## Strain along [110] under uniaxial stress and the mean nearest-neighbour distance of InCuSe2 (I-42d)

At which strain along [110] under uniaxial stress does the mean nearest-neighbour distance of InCuSe2 (I-42d) reach 2.4674 Å, within 0.0006 Å? Calculations with r2SCAN in the unnamed plane-wave code answer this question. For this search, the permitted settings are -1.6, -0.8, 0, +0.8 and +1.6 % and no others.

With the first setting, 0 %, the value is 2.4719 Å. Because stretching a crystal usually moves its atoms apart, a value that is too high calls for a move toward −0.8 %. The run there gives 2.4686 Å.

At −1.6 %, beyond the last setting in the same direction, the result is 2.4658 Å. Neither −1.6 % nor −0.8 % comes within the tolerance, although their results enclose 2.4674 Å and no setting lies between them. Of the two, −0.8 % is closer, with 2.4686 Å. Interpolating linearly gives about −1.14 % as the point where 2.4674 Å would be reached.